# A survey of crystals of space group P2/m for a chosen Young's modulus

Which of 11 crystals of space group P2/m has a Young's modulus of 171 GPa, within 10 GPa? To find out, the Young's modulus is calculated for one candidate at a time with MACE-MPA-0 in MACE. Before the search begins, it helps to recall the volume per atom of each candidate, which earlier calculations have already provided. These values are given in the following table.

```
candidate    volume per atom (Å³)
TiTaMo2                      16.4
Ni7Pd                        11.6
Al3In3Ni4                    16.0
InCu7O4                      14.2
SiGe2SnO8                    10.0
NaLiV2Se4                    20.4
SiSn3O8                      11.4
Co3PtTe4                     19.1
Ti3Ta2Ru5                    15.0
Nb12AlAgPt2                  17.7
Hf2TiTaN4                    10.9
```

The choice of candidates is guided by what earlier results show for crystals of space group P2/m, namely that those with a larger volume per atom mostly have a lower Young's modulus. The first candidate is SiGe2SnO8, and its Young's modulus comes out as 312 GPa. Being above the target, the result points toward a larger volume per atom, so we calculate Ti3Ta2Ru5 (15.0 Å³) and find 175 GPa. With that, the search is over, since this crystal matches the target within the tolerance after two runs.